The biaxial strain in the (010) plane is sought at which HfTiV2O8 (C222) has a mean nearest-neighbour distance of 1.8974 Å within 0.0009 Å. Each run is a PBEsol calculation in VASP. Calculations are available only at -1.5, -1, -0.5 and 0 %.

At 0 %, the first result is 1.9165 Å. The value so far is too high. Since stretching a crystal usually moves its atoms apart, the next setting is -0.5 %, which gives 1.9100 Å.

The last two runs, joined by a straight line, reach the target at about -1.47 %. The run at -1.5 %, the nearest setting, yields 1.8980 Å. The target 1.8974 Å is met within the tolerance, which ends the search after three runs.